**Identifying a crystal with a prescribed ionisation energy among films with (010) faces**

To find a crystal among 14 films with (010) faces whose ionisation energy equals 5.349 eV within 0.100 eV, we calculated the ionisation energy candidate by candidate using PBE in VASP 6.6.1. For each candidate, the mean nearest-neighbour distance obtained in earlier calculations is given in the table below.

\begin{tabular}{lrrr}
\hline
candidate & crystal structure & film & mean nearest-neighbour distance (Å) \\
\hline
In3AsPN(010) & Cm & 4.0 Å & 2.26 \\
TiO2(010) & Pbca & 13.9 Å & 1.88 \\
BiSbO4(010) & Cmmm & 14.9 Å & 2.07 \\
GaIn2SbAs2(010) & Imm2 & 19.6 Å & 2.59 \\
GeO2(010) & Pbcn & 13.5 Å & 1.86 \\
AlGaIn2N4(010) & Cm & 8.4 Å & 1.95 \\
Al2GaP3(010) & Imm2 & 17.5 Å & 2.37 \\
Al4SbAs3(010) & Cm & 6.2 Å & 2.49 \\
In3SbAsP(010) & Imm2 & 8.9 Å & 2.65 \\
Al2InAs3(010) & Imm2 & 6.2 Å & 2.50 \\
Sb4Te5Se(010) & Cm & 6.3 Å & 2.79 \\
Sr2ZnWO6(010) & P2\_1/c & 11.4 Å & 2.02 \\
HfO2(010) & Pca2\_1 & 15.2 Å & 2.06 \\
PbCO3(010) & Pnma & 10.5 Å & 1.54 \\
\hline
\end{tabular}

The choice of candidates was guided by earlier results for films with (010) faces, in which a larger mean nearest-neighbour distance mostly goes together with a lower ionisation energy.

The first candidate, Al2InAs3(010), gives an ionisation energy of 5.170 eV. This is below the target, so we turned to a crystal with a smaller mean nearest-neighbour distance, namely Al4SbAs3(010) (2.49 Å), which gives 5.213 eV. The value falls short of the target, and we therefore selected In3AsPN(010), whose mean nearest-neighbour distance of 2.26 Å is smaller. Its calculation gives 5.290 eV. With agreement within the tolerance, this crystal is the one sought, found after three runs.